Which of 10 crystals that contain hydrogen has a longitudinal speed of sound of 4.4 km/s within 0.1 km/s? Candidates are calculated one after the other with PET-MAD-S 1.6 in UPET. Values of volume per atom for each candidate, from earlier calculations, are listed below.

| candidate | structure | volume per atom (Å³) |
|---|---|---|
| Sr2ZnH6 | I4/mmm | 11.8 |
| Hf2Te2H3F | Fmmm | 22.1 |
| LaH2 | fluorite | 15.2 |
| Ba2HI2F | P-4m2 | 29.0 |
| ScTaH2 | Pmmm | 11.3 |
| InBH4S | F-43m | 9.9 |
| Mg2Zn2HF7 | Cm | 11.0 |
| BaAsH | R3m | 26.0 |
| SrAgHSe | P4/nmm | 20.0 |
| Na4H3F | Pm-3m | 13.0 |

The selection uses a trend from earlier results for crystals that contain hydrogen: where the volume per atom is larger, the longitudinal speed of sound is mostly lower.

1. First run: BaAsH, with a longitudinal speed of sound of 3.6 km/s.
2. Too low. Moving to a smaller volume per atom, the next run is Hf2Te2H3F (volume per atom 22.1 Å³), with a result of 4.0 km/s.
3. From a straight line through the two most recent results, the target lies at a volume per atom of about 18.2 Å³. The next run is therefore SrAgHSe (volume per atom 20.0 Å³), giving 3.7 km/s.
4. The result for SrAgHSe does not follow the trend in volume per atom. The search is continued with this in mind. Since the value is below the target, LaH2 is chosen next for its smaller volume per atom of 15.2 Å³. It yields 4.4 km/s.

With 4.4 km/s, LaH2 meets the target. No further candidates are calculated.